### Which of the crystals that contain silicon has the wanted minimum direct gap

Which of 16 crystals that contain silicon has a minimum direct gap of 1.8 eV, within 0.2 eV? Candidates are calculated one at a time with PBE in PySCF 2.15.1. For the structures, a prior r2SCAN relaxation was used. Already available for every candidate is the mean atomic mass, listed here.

| candidate | mean atomic mass (u) |
|---|---|
| Si3Ge (P3m1) | 39 |
| SiGe5 (I-4m2) | 65 |
| SiSn (wurtzite) | 73 |
| ZrSiC2 (P3m1) | 36 |
| Si3Ge4Sn (Pmm2) | 62 |
| HfSi7C8 (Pm) | 29 |
| SiGe2 (Pm) | 58 |
| SiGeN2O (Cc) | 29 |
| Si7SnC8 (Pm) | 26 |
| SiGe (Pmm2) | 50 |
| Hf2SiSnO8 (I-4m2) | 53 |
| SiGe3 (P6_3mc) | 61 |
| SiC (zinc blende) | 20 |
| SiGe (P-6m2) | 50 |
| Si7GeC8 (P3m1) | 23 |
| SiO2 (P6_422) | 20 |

Earlier results for crystals that contain silicon show that those with a higher mean atomic mass mostly have a smaller minimum direct gap. This guides the choice among the candidates.

First candidate: Si7GeC8, with a minimum direct gap of 3.4 eV. Too high. Next is ZrSiC2, which has a higher mean atomic mass (36 u), giving 0.9 eV. Below target, so the next pick is HfSi7C8, whose mean atomic mass, 29 u, is lower. Result: 1.8 eV. Found it. This crystal meets the tolerance after three runs.